**Searching crystals of two elements for a wanted volume per atom**

Here the search runs over crystals, not settings: 15 crystals of two elements, each calculated in turn with PBEsol in VASP, until one has a volume per atom of 11.07 Å³ within 0.90 Å³. Each candidate's mean atomic mass is already available:

```
candidate  structure  mean atomic mass (u)
In2Pd           Immm                 112.0
CoNi            Imma                  58.8
Sb2Te3        I4_1md                 125.3
Fe3Pb          Fm-3m                  93.7
Zr2Ag         I4/mmm                  96.8
Sr2Pb           Pnma                 127.5
CoAs2           Pa-3                  69.6
CoH3       ReO3 type                  15.5
LuCo5         P6/mmm                  78.3
EuSe       rock salt                 115.5
HfC              R3m                  95.3
PtRu9          P-6m2                 110.5
YSi             Cmcm                  58.5
CuRh            Pmmn                  83.2
Fe2Ni5          C2/m                  57.9
```

For crystals of two elements, earlier results suggest that the volume per atom is mostly larger when the mean atomic mass is higher. We let this guide the search.

Candidate one is In2Pd, and its volume per atom is 19.28 Å³.

This lies above the target. A crystal with a lower mean atomic mass comes next, namely CuRh (83.2 u), and the result is 12.65 Å³.

From the last two results, a linear estimate gives a mean atomic mass of about 76.3 u. We take LuCo5, the nearest remaining crystal at 78.3 u, and get 12.83 Å³.

LuCo5 does not follow the rule of thumb, since its result is further from the target. So mean atomic mass is only a rough guide, and the search continues. To come down, we choose CoAs2, whose mean atomic mass is lower, at 69.6 u. Its result is 15.21 Å³.

The rule of thumb fails for CoAs2: its result moved away from the target. The mean atomic mass is not the whole story, so we go on. Since the value is too high, the next candidate has a lower mean atomic mass: Fe2Ni5 with 57.9 u, giving 10.60 Å³.

This crystal meets the target within the tolerance, and the search ends after five runs.